We search 10 crystals that contain tantalum for a formation energy of -0.84 eV/atom, allowing 0.09 eV/atom. The candidates are calculated one after another with LDA, using GPAW 26.7.0.

From earlier calculations we know the mean nearest-neighbour distance of each candidate. These values are collected below.

| candidate | structure | mean nearest-neighbour distance (Å) |
|---|---|---|
| TaAl | P4/mmm | 2.7828 |
| TaNbC | P2/m | 2.1621 |
| Ta3Au | Pm-3n | 2.6473 |
| ScTaSn2O6 | Fm-3m | 2.1389 |
| TaWCN | Pmm2 | 2.1839 |
| TaCoSi | half-Heusler | 2.3972 |
| K2TaCl6 | Fm-3m | 2.5843 |
| YTaSi2O8 | I-4 | 1.7340 |
| TiTaAl4 | Amm2 | 2.6837 |
| TaNbMoP3 | P-6 | 2.4665 |

Among crystals that contain tantalum, a larger mean nearest-neighbour distance mostly goes with a higher formation energy, according to earlier results. We use this to choose the next candidate. First, TaCoSi is calculated. The result is -0.74 eV/atom. Too high. A smaller mean nearest-neighbour distance should help, so the next candidate is TaWCN, with a mean nearest-neighbour distance of 2.1839 Å. It gives -0.88 eV/atom. Its value matches the target of -0.84 eV/atom within the tolerance, and the search stops after two runs.